This entry seeks the biaxial strain in the (0001) plane at which Ga3SbAsP (P3m1) has a volume per atom of 23.075 Å³. A deviation of 0.050 Å³ is accepted. The runs use LDA in CP2K. Each run must use one of the settings -1.5, -0.75, 0, +0.75 and +1.5 %.

Run one is at 0 %. It gives 23.172 Å³. The value so far is too high. It is known that stretching a crystal usually gives it more volume. The next setting is chosen on the side this points to. That setting is −0.75 %. It gives 22.906 Å³. Between −0.75 % and 0 % there is no further setting. Their results enclose the target of 23.075 Å³. Each misses the tolerance. The best available result is 23.172 Å³, from 0 %. Interpolating linearly gives about −0.27 % for the target.